MnCoRhGe (F-43m): strain along [111] under uniaxial stress required for a given magnetocrystalline anisotropy energy

For MnCoRhGe (F-43m), the magnetocrystalline anisotropy energy is to be brought to -0.019 meV/atom, within 0.002 meV/atom, by choice of strain along [111] under uniaxial stress. Each run is a calculation with PBEsol in VASP. The set of settings for which results can be obtained is limited to -2, -1, 0, +1 and +2 %.

The first run, at 0 %, gives 0.000 meV/atom. The value lies above the target. With only one run, the direction is unknown, so +2 % is tried next. It yields 0.017 meV/atom. From the last two runs, a straight line puts the target near -2.2 %. Taking the closest setting, -2 %, gives -0.019 meV/atom. The deviation from the target -0.019 meV/atom is within the tolerance. The search ends here.